Task for SiO2 (Fd-3m): tune the strain along [111] under uniaxial stress until the mean nearest-neighbour distance hits 1.5733 Å, within 0.0006 Å. All runs use non-SCC DFTB in DFTB+. We can run the calculations only at -2.4, -1.2, 0, +1.2 and +2.4 %.

We begin with +1.2 %, which yields 1.5832 Å.

The current value is too high. Because stretching a crystal usually moves its atoms apart, the search continues with −1.2 % and gets 1.5771 Å.

Drawing a straight line through the last two points puts the target near −2.7 %. At −2.4 %, the nearest option, we obtain 1.5737 Å.

That lies close enough to 1.5733 Å, and the search ends after three runs.